Calculations with PBEsol in Quantum ESPRESSO are used to find the pressure at which the Grüneisen parameter of AlNi (CsCl type) equals 1.844 within 0.005. Runs are restricted to 0, 2.5, 5 and 7.5 GPa, and the search is confined to these settings.

The search begins at 0 GPa, with a result of 1.928.

The search began at the limit of the available settings, and the result there was too high. With only one direction left open, the next run took 5 GPa and returned 1.842.

That result is within the tolerance, and the search stops after two runs.